# How the pressure was adjusted to set the minimum direct gap of ZnCd3S4 (P-43m)

In this example we wanted to know at which pressure the minimum direct gap of ZnCd3S4 (P-43m) reached 1.267 eV, within 0.010 eV. We answered this with LDA calculations in GPAW. We restricted ourselves to 0, 1.5, 3, 4.5 and 6 GPa, because no calculations could be carried out at any other setting.

As a starting point we chose 0 GPa. The result was 1.182 eV. We had started at one end of the range, and the result there was already too low. Because no setting lay further out on that side, the search could only continue in the other direction. The next run used 3 GPa and returned 1.286 eV. Between 0 GPa and 3 GPa the value had crossed the target. A run at 1.5 GPa, between the two, gave 1.236 eV. No available setting gave a value within the tolerance. The target of 1.267 eV was between the results for 1.5 GPa and 3 GPa, and since these two were neighbours, there was nothing left to test between them. We recorded 3 GPa as the closest, with 1.286 eV, and noted that a straight line between the two results crossed the target at about 2.4 GPa.